Let us find, among 8 crystals of space group P4/mmm, one whose volume per atom is 11.6 Å³ within 0.6 Å³. We calculate the candidates one by one with LDA in GPAW 26.7.0.

We already know the mean atomic mass of every candidate, as listed below.

\begin{tabular}{lr}
\hline
candidate & mean atomic mass (u) \\
\hline
MgO & 20.2 \\
Hg2Pd & 169.2 \\
Mg2PbAsBr3 & 81.5 \\
CuSe3 & 75.1 \\
TiAlCN & 25.2 \\
Al2NiCu & 44.1 \\
Mg2PbSbBr3 & 88.2 \\
Mg2PbBiBr3 & 100.6 \\
\hline
\end{tabular}

Earlier results for crystals of space group P4/mmm show that those with a higher mean atomic mass mostly have a larger volume per atom. We use this to guide the choice.

We start with TiAlCN, which gives 9.1 Å³.

Being below the target, the result points to a higher mean atomic mass. For Al2NiCu (mean atomic mass 44.1 u), the calculation gave 11.9 Å³.

This crystal meets the target, and we have found it after two runs.